It was to be found at which pressure the band gap of ZnS (P6_3mc) comes to 3.889 eV, within 0.010 eV. For this, calculations were run with PBEsol0 in the unnamed code. The calculations were done on structures that had previously been relaxed with PBE. The settings at which runs are possible are limited to 0, 1.5, 3 and 4.5 GPa.

The first run, at 4.5 GPa, gave 4.071 eV.

Since the first run already used an extreme setting and its value came out too high, the search could only continue in one direction. The next run was made at 3 GPa, which gave 3.983 eV.

A straight line through the last two runs reaches the target at about 1.4 GPa. The nearest available setting, 1.5 GPa, was run next and gave 3.889 eV.

The tolerance is met by this value, so the search was concluded.

A complete list of the runs is given below, in chronological order.

```
pressure (GPa)  band gap (eV)
4.5                     4.071
3                       3.983
1.5                     3.889
```